Finding the biaxial strain in the (0001) plane that gives GaInSeS (P3m1) a chosen minimum direct gap

For GaInSeS (P3m1), the task is to locate the biaxial strain in the (0001) plane that gives a minimum direct gap of 0.465 eV, with a tolerance of 0.050 eV. The runs are done with PBE+D3(BJ) in GPAW. We cannot choose the setting freely, because runs are possible only at -3, -1.5, 0, +1.5 and +3 %.

We start at 0 % and obtain 0.697 eV. That is too high, and a single run does not show which way to move, so a second run follows at +1.5 %. It gives 0.433 eV. The value of 0.433 eV at +1.5 % lies within the tolerance, so the search is complete after two runs.